**Controlling the volume per atom of Zn4SiSn3P8 (C2) by share of Zn replaced by Cu**

At what share of Zn replaced by Cu does the volume per atom of Zn4SiSn3P8 (C2) reach 20.837 Å³ within 0.070 Å³? Runs with r2SCAN in VASP settle this. Calculations are available only at 0, 25, 50, 75 and 100 %, so the answer must be chosen from these settings.

At 25 %, the starting point, the result is 21.222 Å³.

The result lies above the target, but one run cannot tell which way the setting should move. A run at 0 % gives 21.623 Å³.

From a linear estimate based on the last two runs, the target should lie near 49 %. The run at 50 %, the nearest available setting, gives 20.837 Å³.

This meets the target of 20.837 Å³ within the tolerance, and no further runs are needed.

The following table summarizes every run in the sequence in which it was carried out.

| share replaced (%) | volume per atom (Å³) |
|---|---|
| 25 | 21.222 |
| 0 | 21.623 |
| 50 | 20.837 |